The question for GeSb2S4 (R3m) is which strain along [0001] under uniaxial stress gives a uniaxial stress of 0.147 GPa within 0.030 GPa. Runs with r2SCAN+rVV10 in the unnamed code settle it. Runs are possible only at -1, -0.5, +0.5 and +1 %, so the answer is limited to these settings.

Starting from +1 %, the calculation returns 0.261 GPa. The current result is too high, and more stretching needs more tensile stress. The search accordingly continues with +0.5 % and obtains 0.134 GPa. That meets the target of 0.147 GPa within the tolerance. The search ends after two runs.